Determination of the share of W replaced by Mo that yields a prescribed maximum zone-centre vibration frequency in WTeSe (single layer)

At which share of W replaced by Mo does the maximum zone-centre vibration frequency of WTeSe (single layer) come to 284 cm⁻¹, within 5 cm⁻¹? This is determined below with PET-MAD-S 1.6 in UPET. The settings considered here are restricted to 0, 33.3, 66.7 and 100 %.

Starting at 33.3 %, the calculation gives 294 cm⁻¹.

The value is too high. To determine which way the setting should be changed, a further run is performed at 100 %, which gives 314 cm⁻¹.

As the last step led away from the target, the setting is moved the other way, to 0 %, resulting in 269 cm⁻¹.

No setting was found that meets the target. The results for 0 % and 33.3 %, which are adjacent, enclose 284 cm⁻¹, yet both lie outside the tolerance. The nearest value, 294 cm⁻¹, is obtained with 33.3 %, and a straight line between the two results reaches the target at roughly 20 %.